We search for the biaxial strain in its plane that brings the ionisation energy of SnO (single layer) to 5.73 eV, allowing 0.01 eV, using r2SCAN in the unnamed plane-wave code. Calculations can be done at -1.2, 0, +1.2 and +2.4 % only, which sets the resolution of the answer.

At +2.4 %, the first result is 5.66 eV.

Run one was made at the edge of the available settings. Its value was too low, which leaves settings on one side only. Setting 0 % comes next and gives 5.79 eV.

A linear estimate from the last two runs puts the target near +1.1 %. We run at +1.2 %, the closest available setting, and obtain 5.73 eV.

This is within the tolerance, so the search stops here.